For MoC (WC type), we look for the pressure that brings the c-axis product of resistivity and mean free path to 18.215 ×10⁻¹⁶ Ω m², allowing a tolerance of 0.030 ×10⁻¹⁶ Ω m². Each run is a calculation with PBEsol in ABINIT 10.8.3. We should keep in mind that runs can only be made at the following settings: 0, 5, 10, 15 and 20 GPa.

Starting at 0 GPa, we find 18.413 ×10⁻¹⁶ Ω m².

With the first run at one end of the range and its value too high, there is only one direction left to search. 5 GPa comes next and yields 18.200 ×10⁻¹⁶ Ω m². That meets the tolerance, and we can stop after two runs.